The task is to find, among 9 films that contain bromine, a crystal whose electron affinity lies within 0.10 eV of 2.67 eV. Candidates are calculated one after the other with r2SCAN in GPAW.

Values of the mean nearest-neighbour distance for all candidates come from earlier calculations and are shown here.

```
candidate       crystal structure                               film  mean nearest-neighbour distance (Å)
Si2Ge2Br(0001)                  –  13 Å, H-capped, Br at the surface                                 2.35
NaBr(110)               rock salt                              6.3 Å                                 2.92
CuBr(110)             zinc blende                             10.1 Å                                 2.41
RbBr(110)               rock salt                              9.9 Å                                 3.37
CsGeBr2Cl(010)                 Cm                              8.0 Å                                 2.67
LiBr(001)               rock salt                             13.8 Å                                 2.69
Cs2IBr(110)                P4/mmm                              6.2 Å                                 3.71
Ca3Br2F4(111)                   –             9 Å, Br at the surface                                 2.46
Ge4Br(0001)                     –  13 Å, H-capped, Br at the surface                                 2.41
```

Since earlier results for films that contain bromine show that those with a larger mean nearest-neighbour distance mostly have a smaller electron affinity, the mean nearest-neighbour distance of each candidate offered a guide to where its electron affinity would lie.

For the first candidate, LiBr(001), the calculated electron affinity is 1.21 eV.

This is too low, so a crystal with a smaller mean nearest-neighbour distance is next: CuBr(110), whose mean nearest-neighbour distance is 2.41 Å. It gives 3.88 eV.

According to a straight line through the last two results, a mean nearest-neighbour distance of about 2.54 Å should meet the target. The closest of the remaining crystals is Ca3Br2F4(111), with 2.46 Å, which gives 3.08 eV.

This is above the target, and CsGeBr2Cl(010) is chosen next for its larger mean nearest-neighbour distance of 2.67 Å. It yields 2.71 eV.

This matches the target of 2.67 eV, so the search stops with this crystal.